## Candidates for a given change in volume per atom among gallium-doped crystals that contain phosphorus

It is to be found which of 15 gallium-doped crystals that contain phosphorus reaches a change in volume per atom of -0.84 % to within 0.10 %. For this, r2SCAN calculations in the unnamed plane-wave code are run on one candidate at a time.

The distance to the site's neighbours of each candidate, as known from earlier calculations, is listed in the following table.

| candidate | crystal structure | defect | mean distance to neighbours (Å) |
|---|---|---|---|
| ZnGeP2 | I-42d | Ga-doped, cell of 40 atoms | 2.370 |
| In6AsP5 | C222 | Ga-doped, cell of 24 atoms | 2.426 |
| Zn2CdSb2P4 | P-42m | Ga-doped, cell of 36 atoms | 2.509 |
| Al2AsP | P3m1 | Ga-doped, cell of 48 atoms | 2.420 |
| BeCdSn2P4 | I-4 | Ga-doped, cell of 32 atoms | 2.374 |
| AlIn5AsP5 | P3m1 | Ga-doped, cell of 48 atoms | 2.461 |
| MgSnAsP | I2_12_12_1 | Ga-doped, cell of 32 atoms | 2.427 |
| Zn3P2 | P4_2/nmc | Ga-doped, cell of 40 atoms | 2.429 |
| MgGeP2 | I-42d | Ga-doped, cell of 40 atoms | 2.357 |
| CdSiP2 | I-42d | Ga-doped, cell of 32 atoms | 2.344 |
| ZnCdSi2P4 | I-4 | Ga-doped, cell of 40 atoms | 2.403 |
| MgSiP2 | I-42d | Ga-doped, cell of 64 atoms | 2.348 |
| Cd2AsP3 | C2 | Ga-doped, cell of 24 atoms | 2.576 |
| Zn2Si2As3P | C2 | Ga-doped, cell of 48 atoms | 2.407 |
| CuPN2 | I-42d | Ga-doped, cell of 32 atoms | 1.890 |

In choosing candidates, use is made of earlier results for gallium-doped crystals that contain phosphorus, in which a smaller change in volume per atom was mostly found where the distance to the site's neighbours was larger. A first calculation was made for Ga-doped ZnCdSi2P4, giving 0.06 %. Since the result was too high, Ga-doped Zn2CdSb2P4 was chosen next for its larger distance to the site's neighbours of 2.509 Å. A value of -0.40 % was obtained. The last result lies above the target, which points to a crystal with a larger distance to the site's neighbours. Ga-doped Cd2AsP3, at 2.576 Å, produces -0.82 %. This is the crystal that was looked for, and no further candidates are examined. In total, three runs were required.